## Adjusting the biaxial strain in its plane to reach a set minimum direct gap in WTeSe (single layer)

The aim was to find the biaxial strain in its plane for which WTeSe (single layer) has a minimum direct gap of 1.346 eV, to a tolerance of 0.020 eV. Calculations were carried out with PBE in FLEUR. Runs are available at 0, +1.5, +3 and +4.5 % and at no other settings.

We began at +1.5 %, which yielded 1.189 eV.

The result lies below the target. To establish the trend, a second point was calculated at 0 %, giving 1.352 eV.

With this value inside the tolerance, the search was concluded.